# Screening crystals of space group P3m1 that contain carbon for a target longitudinal speed of sound

Which of 13 crystals of space group P3m1 that contain carbon has a longitudinal speed of sound of 9.61 km/s? A deviation of up to 0.10 km/s is accepted. The longitudinal speed of sound is computed with SevenNet-l3i5 in SevenNet, for one crystal after another. The table below gives the known mean nearest-neighbour distance of each candidate. The values are taken from earlier calculations.

```
candidate,mean nearest-neighbour distance (Å)
HfWC,2.16
TiMoC,2.10
PtSi5SnC5,1.94
Si5GeSnC5,1.95
NbSi7C8,1.91
VWC,2.07
Ga2CO,1.98
Ta2VCN2,2.17
NbGeC2,2.04
NbWC,2.14
HfMoC,2.16
TiTa3Al2C2,2.33
TaWC,2.14
```

Among crystals of space group P3m1 that contain carbon, a larger mean nearest-neighbour distance mostly goes with a lower longitudinal speed of sound. The search uses this to choose the next candidate.

1. The search starts with TiMoC. The result is 6.80 km/s.
2. Since the value is too low, the next crystal needs a smaller mean nearest-neighbour distance. NbSi7C8 has a mean nearest-neighbour distance of 1.91 Å. Its calculated value is 9.61 km/s.

This crystal meets the tolerance. The search among candidates is complete.